## Tuning the density of NbMo3 (Cmmm) by strain along [010] under uniaxial stress

The question is at which strain along [010] under uniaxial stress the density of NbMo3 (Cmmm) reaches 9.798 g/cm³, within 0.007 g/cm³. I answer it with r2SCAN calculations in GPAW. Only the following settings can be run: -2, -1, 0, +1 and +2 %.

Starting point: 0 %, with a result of 9.766 g/cm³. It is known that stretching a crystal usually lowers its density. The value I have is too low, so I stepped to -2 % on the appropriate side and obtained 9.836 g/cm³. The straight line through the last two results meets the target at about -0.9 %. At -1 %, the closest setting, the result is 9.802 g/cm³. That meets the target within tolerance. I ended the search after three runs.